Target: a volume per atom of 10.69 Å³ ± 0.04 Å³ for GaInO3 (I4/mcm). Setting varied: pressure. Method: PBE, run in VASP 6.6.1. Only the settings 0, 3, 6, 9 and 12 GPa are available for runs.

A first run at 0 GPa yields 11.32 Å³.

So far the value is too high, and pressure lowers the volume per atom. Hence the next run uses 6 GPa. Result: 10.87 Å³.

By a straight line through the last two points, the target lies at about 8.4 GPa. 9 GPa is nearest and gives 10.68 Å³.

That is within the tolerance. The search stops here, after three runs.